**Search over share of Y replaced by In for a target mean nearest-neighbour distance in Y2O3 (P2_1/m)**

Using PBEsol in VASP 6.6.1, we searched for the share of Y replaced by In that brings the mean nearest-neighbour distance of Y2O3 (P2_1/m) to 2.1654 Å, with a tolerance of 0.0040 Å. The calculations could only be carried out at 0, 12.5, 50, 75 and 100 %, so the answer has to be read from these settings.

We began at 0 % and obtained 2.2411 Å. Since the first result was too high and had come from a setting at the edge of the range, every remaining candidate lay on a single side of it. The search moved to 50 %, and this run gave 2.1830 Å. A linear estimate from the latest two points places the target at roughly 65 %, and the run at the nearest setting, 75 %, returned 2.1744 Å. Since the previous step moved the right way without reaching the target, the next run was placed further on, at 100 %, giving 2.1649 Å. That is close enough to the target of 2.1654 Å, and no further runs were needed.